**Target band gap: a search over crystals that contain aluminium**

The aim is to find, among 13 crystals that contain aluminium, one with a band gap of 3.2 eV (tolerance 0.2 eV). Each candidate is calculated in turn with PBEsol in VASP.

The table lists the mean nearest-neighbour distance of each candidate, taken from earlier calculations.

```
candidate      structure  mean nearest-neighbour distance (Å)
AlSbAs2             P3m1                                 2.65
Al2Cu           I4_1/amd                                 2.58
La2LuAlO6         P4/mmm                                 2.09
SrAlGaGe2O8           P3                                 1.81
TiAl              P4/nmm                                 2.81
Zn2Al5Cu3             Cm                                 2.48
LaAl2               Cmmm                                 2.94
Al6Sb5As            P31m                                 2.58
AlGa7As8           P-4m2                                 2.45
KAl2TlF8            Cmmm                                 1.98
HfAl4Si2GeO14         Cm                                 1.72
Al5InAs2P4            Cm                                 2.40
Zr3HfAlInN2         P3m1                                 2.43
```

For crystals that contain aluminium, earlier results mostly pair a larger mean nearest-neighbour distance with a smaller band gap, and this guides the search. The first candidate is LaAl2, with a band gap of 0.0 eV. Too low. Next is La2LuAlO6, with the smaller mean nearest-neighbour distance of 2.09 Å, giving 1.2 eV. Since the value is too low, we pick HfAl4Si2GeO14 with its smaller mean nearest-neighbour distance (1.72 Å) and obtain 3.9 eV. From a straight line through the last two points, the mean nearest-neighbour distance should be near 1.82 Å. We choose SrAlGaGe2O8, with 1.81 Å, and obtain 3.3 eV. This lies close enough to the target of 3.2 eV, which makes this crystal the answer.